## Locating the share of Sb replaced by As at which GaIn4Sb5 (Imm2) attains a prescribed lattice parameter b

The question here is at which share of Sb replaced by As the lattice parameter b of GaIn4Sb5 (Imm2) reaches 22.11 Å, within 0.08 Å, and calculations with PET-OMat-S in UPET are used to answer it. Runs are possible at no settings other than 0, 40, 60, 80 and 100 %, so the question can be answered only to within the spacing of this set.

The first run, at 40 %, gives 22.49 Å. As the result is too high and one run is not enough to tell the direction, we try 80 % next, which gives 21.82 Å. A linear estimate from the last two results places the target at about 63 %, so the next run is made at 60 %, the closest setting available, and gives 22.15 Å. The value is within the tolerance, so the search stops at this point.